We looked for a crystal with a volume per atom of 23.048 Å³, give or take 0.600 Å³, among 9 crystals of space group P-6m2. Candidates were calculated one by one with PET-MAD-S 1.6+D3(BJ) in UPET 0.3.1.

Here is the mean atomic mass of every candidate, known beforehand:

```
candidate   mean atomic mass (u)
Al2SeS                      41.2
InTe                       121.2
AlGaIn2Se6                  80.0
InS                         73.4
MgZnPF                      34.9
Cs2MgCdBr6                  88.2
ScAlN2                      25.0
InSe                        96.9
GaTlTeSe                   120.2
```

In earlier results for crystals of space group P-6m2, the ones with a higher mean atomic mass have mostly had a larger volume per atom too. We use this to pick the next candidate. The first candidate is InS, with a volume per atom of 26.224 Å³. Too high. We move to a lower mean atomic mass and try Al2SeS (41.2 u), which gives 23.406 Å³. So this is the crystal we were looking for.